## Selecting among crystals with the fcc structure by Debye temperature

Which of 9 crystals with the fcc structure has a Debye temperature of 484 K, within 10 K? We answer this by calculating the Debye temperature of one candidate after another with rVV10 in VASP. For each candidate, the mean nearest-neighbour distance from earlier calculations is given below.

<table>
<tr><th>candidate</th><th>mean nearest-neighbour distance (Å)</th></tr>
<tr><td>Ni</td><td>2.501</td></tr>
<tr><td>Cu</td><td>2.582</td></tr>
<tr><td>Ag</td><td>2.950</td></tr>
<tr><td>Al</td><td>2.850</td></tr>
<tr><td>Re</td><td>2.794</td></tr>
<tr><td>Au</td><td>2.977</td></tr>
<tr><td>Tc</td><td>2.761</td></tr>
<tr><td>Pt</td><td>2.845</td></tr>
<tr><td>Pd</td><td>2.814</td></tr>
</table>

Earlier results for crystals with the fcc structure show that those with a larger mean nearest-neighbour distance mostly have a lower Debye temperature. This guides the choice of candidates.

Au is calculated first and gives a Debye temperature of 123 K. This is below the target, so a crystal with a smaller mean nearest-neighbour distance is next: Cu, with 2.582 Å. It gives 343 K. The value is too low. We therefore turn to Ni, whose mean nearest-neighbour distance is smaller at 2.501 Å, and obtain 477 K. This crystal meets the target, and no further candidates are examined.